### Biaxial strain in the (100) plane and the mean nearest-neighbour distance of InAuO (Cmme)

This search determines the biaxial strain in the (100) plane that brings the mean nearest-neighbour distance of InAuO (Cmme) to 2.1020 Å (tolerance 0.0010 Å). Each run is a PET-MAD-S 1.6 calculation in UPET 0.3.1. Runs are available only at -3, -2, -1 and 0 %.

The first run, at −2 %, gives 2.1080 Å.
Because stretching a crystal usually moves its atoms apart, a value that is too high calls for a move toward −3 %. That run gives 2.1016 Å.
The value falls inside the tolerance, and the search ends here.
Linear interpolation between the runs places the exact value of 2.1020 Å at about −2.94 %.